For K5CuSb2 (R-3m), I searched for the biaxial strain in the (0001) plane that gives a band gap of 0.989 eV, within 0.010 eV. The runs used PBEsol in the unnamed plane-wave code. The runs are limited to -2.4, -1.2, 0, +1.2 and +2.4 %.

The first run, at -1.2 %, gives 0.920 eV. The result falls short of the target. One run can't tell me which way to move, so I tried -2.4 % as well. It came out at 0.989 eV. This is close enough to 0.989 eV. The search ends after two runs.